For GaN (rock salt), a band gap of 1.89 eV is targeted, with a tolerance of 0.01 eV. The volume per atom is varied, and each setting is calculated with HSE06 in the unnamed plane-wave code. Runs could be carried out at 9.374, 9.528, 9.54 and 9.735 Å³ and at no other setting.

At 9.735 Å³, the result is 1.65 eV. The first run was made at an extreme setting. Its result was too low. This left only the settings on one side as candidates. The next choice was 9.54 Å³, which gave 1.76 eV. The last two runs suggest, by a linear estimate, a setting of about 9.310 Å³. The closest available one is 9.374 Å³. It gives 1.90 eV. With this result, the target of 1.89 eV is met within the tolerance. The search is complete.